Which of 12 crystals of space group P1 has a minimum direct gap of 2.98 eV, within 0.10 eV? We calculate the minimum direct gap with PBEsol in GPAW, one candidate at a time. The following table collects the formation energy of the candidates, as obtained in earlier calculations.

| candidate | formation energy (eV/atom) |
|---|---|
| ZrHf2SnO8 | -3.08 |
| SiGeO4 | -2.18 |
| SiGeSeS3 | -0.46 |
| Si2GeSnO8 | -2.13 |
| Mg4Si2GeSnN8 | -0.89 |
| Mg4ZrSi2SnN8 | -1.05 |
| GeSnSeS3 | -0.32 |
| GePbSeS3 | -0.15 |
| SiSeS | -0.53 |
| Pt8SeS7 | -0.42 |
| ZrZnCu2Se3S | -0.65 |
| Mg4HfSi2SnN8 | -1.05 |

Among crystals of space group P1, a higher formation energy has mostly gone with a smaller minimum direct gap in earlier results. This guides which candidate to try next.

1. SiSeS is the first candidate. Its result is 2.59 eV.
2. This is too low, so we move to a crystal with a lower formation energy: Mg4Si2GeSnN8, with -0.89 eV/atom. It gives 2.97 eV.

The result is within the tolerance, so this is the crystal we were looking for.